Calculations with PET-OMat-S in UPET 0.3.1, one candidate at a time, look for a minimum optical phonon frequency of 96 cm⁻¹ within 1 cm⁻¹ among 8 crystals of the NiAs type. Earlier calculations give the bulk modulus of each candidate:

| candidate | bulk modulus (GPa) |
|---|---|
| NiTe | 93 |
| AuSn | 67 |
| CoRh | 133 |
| MoP | 196 |
| NiS | 129 |
| WN | 382 |
| SmTe | 58 |
| CoBi | 88 |

Earlier results for crystals of the NiAs type show that a higher bulk modulus mostly goes with a higher minimum optical phonon frequency. This guides the choice of candidates.

1. Candidate 1 is NiS, with a minimum optical phonon frequency of 100 cm⁻¹.
2. The result is too high, which points to a lower bulk modulus. The next candidate is therefore NiTe, with a bulk modulus of 93 GPa, and it gives 97 cm⁻¹.

Close enough to 96 cm⁻¹, so this is the crystal sought.